Locating a target maximum zone-centre phonon frequency without LO shift for AlInP2 (P-4m2) by scanning the biaxial strain in the (001) plane

This work finds, by PBE calculations with VASP, the biaxial strain in the (001) plane for which the maximum zone-centre phonon frequency without LO shift of AlInP2 (P-4m2) equals 405 cm⁻¹ to within 1 cm⁻¹. Runs are available at -1, -0.5, 0, +0.5 and +1 % and at no intermediate values.

Starting from 0 %, the result is 399 cm⁻¹.

This is too low, and one run does not indicate the direction, so a second run at +0.5 % follows. It gives 395 cm⁻¹.

The wrong direction was taken last time. A run at -0.5 % returns 402 cm⁻¹.

The linear estimate from the last two runs is about -0.93 %. At -1 %, nearest to it, the result is 405 cm⁻¹.

Agreement with the target of 405 cm⁻¹ is within the tolerance, which concludes the search after four runs.